The density of Ge2Sb2Te5 (P-3m1) depends on the pressure. We look for the setting that gives 6.844 g/cm³, within 0.020 g/cm³. Each run uses LDA in CP2K. The runs exist for 0, 1, 2, 3 and 4 GPa, and for no other settings.

At 3 GPa the calculation gives 6.952 g/cm³.

Here pressure raises the density. Our result is too high, so 2 GPa is the sensible next step. It yields 6.839 g/cm³.

This is close enough. We end the search here.

An interpolation gives about 2.04 GPa for exactly 6.844 g/cm³.